## Tuning the volume per atom of PbO2 (rutile) by share of Pb replaced by Hf

The question is at which share of Pb replaced by Hf the volume per atom of PbO2 (rutile) reaches 13.6 Å³, within 0.1 Å³. We answer it with r2SCAN+rVV10 calculations in the unnamed plane-wave code. Keep in mind that calculations are possible at 0, 25, 50, 75 and 100 % and at no other settings.

We start at 75 % and obtain 12.8 Å³.

This is too low, and one point alone does not tell us which way to move. The second run, at 50 %, gives 13.2 Å³.

From a linear estimate through the two most recent runs, the target should lie at about 25 %. The next run is at 25 %, the nearest available setting, and gives 13.6 Å³.

That is close enough to the target, and no further run is needed.